Finding the share of As replaced by Sb that gives Al5As4P (Imm2) a chosen density

At which share of As replaced by Sb does the density of Al5As4P (Imm2) reach 3.435 g/cm³, within 0.030 g/cm³? Calculations with PBEsol in VASP 6.6.1 answer this. Runs can be made at 0, 25, 50, 75 and 100 % only.

At 25 %, the first result is 3.615 g/cm³.

The result is too high. A second run at 0 % shows the direction. It gives 3.451 g/cm³. The value is within the tolerance of the target, so the search stopped.